At which share of S replaced by Se does the density of Li2SO4 (P2_1/c) come to 2.195 g/cm³, within 0.030 g/cm³? This was determined from PBEsol calculations performed in the unnamed code. Runs are available at 0, 25, 50, 75 and 100 % and at no other settings.

An initial calculation at 25 % returned 2.379 g/cm³. The result lies above the target. To establish the trend, a second point was calculated at 75 %, giving 2.706 g/cm³. The value departed further from the target, so the search was reversed and a calculation at 0 % gave 2.202 g/cm³. With this value inside the tolerance, the search was concluded.